Take NbVP2 (Imm2). Which biaxial strain in the (001) plane gives it a density of 5.890 g/cm³, to within 0.010 g/cm³? We'll find out by running PBE in GPAW. We can't pick any setting we like. We can run at -4.5, -3, -1.5 and 0 %, and only there.

The first run is at −3 %, and it gives 5.971 g/cm³. Right now we are too high. Here is the physics: stretching a crystal usually lowers its density. That points to −1.5 %. The result is 5.887 g/cm³. That is within the tolerance. We stop here.